**Searching crystals of three elements for a chosen density**

This search goes through 12 crystals of three elements to find one with a density of 16.816 g/cm³, within 0.400 g/cm³. The density is calculated with SCAN in GPAW 26.7.0, one candidate at a time.

Before starting, here is the mean atomic mass of each candidate, which is already known.

```
candidate	structure	mean atomic mass (u)
ZnHgSe2	P-4m2	106
Al3AsP2	P3m1	36
CsRbI2	P4/mmm	118
Si6SnPb	P-42m	62
ZrSO	half-Heusler	46
TaW2Mo	Pmmm	161
Mg2FeH6	Fm-3m	12
Mg3TeSe2	I-4m2	60
AlCuO2	P6_3/mmc	31
Ga2AsP	R3m	61
PtMoS4	Imma	70
Ru4SiPb3	R3	132
```

What do earlier results for crystals of three elements tell us? Mostly, a higher mean atomic mass goes together with a higher density, and we will let this guide the choice.

As a first try, ZnHgSe2 gives 6.871 g/cm³. This is too low, so a crystal with a higher mean atomic mass is taken next: TaW2Mo, with 161 u. It gives 16.748 g/cm³. Here we have found the crystal we wanted, after two runs.